Screening crystals that contain hafnium by band gap

We look for a band gap of 3.5 eV, within 0.2 eV, among 10 crystals that contain hafnium. One crystal is calculated at a time. The method is rSCAN, and the program is VASP 6.6.1. The structures used here come from an earlier relaxation with PBE. The mean atomic masses of all candidates are known in advance. They are shown below.

| candidate | mean atomic mass (u) |
|---|---|
| SrHfO3 (I4/mcm) | 62.82 |
| HfTiCN (R3m) | 63.09 |
| HfSiO4 (P6_3mc) | 45.10 |
| HfC (P3m1) | 95.25 |
| HfCO4 (Cc) | 42.42 |
| HfTiO4 (P2/c) | 48.39 |
| Hf3Ti (P4/mmm) | 145.83 |
| HfNbCN (P4/mmm) | 74.35 |
| Hf5GeN8 (R-3m) | 76.94 |
| MgHfOs2C4 (P4mm) | 78.91 |

For crystals that contain hafnium, earlier data link mean atomic mass and band gap in opposite directions. A higher mean atomic mass mostly comes with a smaller band gap. The search follows this link.

For Hf3Ti, the first candidate, the band gap is 0.0 eV.

The value is too low. The next crystal, HfC, has a lower mean atomic mass of 95.25 u. The result is 0.0 eV.

This lies below the target. Next is HfTiO4, whose mean atomic mass is lower, at 48.39 u. Its result is 3.5 eV.

This crystal meets the target. No further candidates were checked.